We search for the strain along [001] under uniaxial stress at which the volume per atom of ZrHfCo4Si4 (C2/m) reaches 13.61 Å³ within 0.01 Å³, computing each run with PBE in GPAW 26.7.0. We restrict the calculations to the settings -0.75, 0, +0.75 and +1.5 %, since the setup admits no others.

Starting at 0 %, we find 13.52 Å³.

So far the value is too low. We know that stretching a crystal usually gives it more volume. The next run therefore uses +1.5 % and returns 13.61 Å³. This is close enough to the target of 13.61 Å³, and the protocol ends after two runs.